We want to find the pressure that brings the lattice parameter a of LaYO3 (P3m1) to 3.747 Å, within 0.002 Å. The lattice parameter a is calculated with PBEsol, using VASP. Runs are possible at 0, 1.5, 3 and 6 GPa and at no other setting.

Starting at 3 GPa, the calculation gives 3.763 Å. So far the result is too high. It is known that pressure usually shortens the lattice parameters, and this points to 6 GPa as the next setting. That run gives 3.748 Å. That result is close enough to 3.747 Å, and the search stops.